**Matching a target ionisation energy within single layers**

Which of 11 single layers has an ionisation energy of 8.0 eV, within 0.1 eV? You calculate the ionisation energy for one candidate at a time with r2SCAN in the unnamed plane-wave code. For each candidate we already know the band gap from previous calculations, as the table shows.

```
candidate,band gap (eV)
NaNbCl6,2.62
ZrSe2,0.90
MgI2,4.34
SnSe2,1.13
Sn3BiSb5Te12,0.82
PtS2,2.06
Hf3SeS5,1.44
BaBiS2F,1.27
ZnGa2S4,1.69
ThTe3,1.13
GeS,1.60
```

The choice follows a trend from earlier results for single layers. Where the band gap is larger, the ionisation energy is mostly higher as well.

The first candidate is ZrSe2, and its ionisation energy comes out as 6.0 eV. Since the value falls short of the target, NaNbCl6 comes next, with a larger band gap of 2.62 eV. It gives 8.0 eV. That matches the target of 8.0 eV, and the search ends after two runs.